Which biaxial strain in the (100) plane gives Zn3Pt3SnSb (Pmm2) a density of 12.079 g/cm³, within 0.007 g/cm³? We address this with PBE calculations in VASP 6.6.1. Calculations are available only at -0.75, 0, +0.75 and +1.5 %.

We start at +0.75 %. This gives 12.113 g/cm³. The result to date is too high. The next step follows from the fact that stretching a crystal usually lowers its density. Setting +1.5 % gives 12.075 g/cm³. The search is complete after two runs, as this result lies within the tolerance.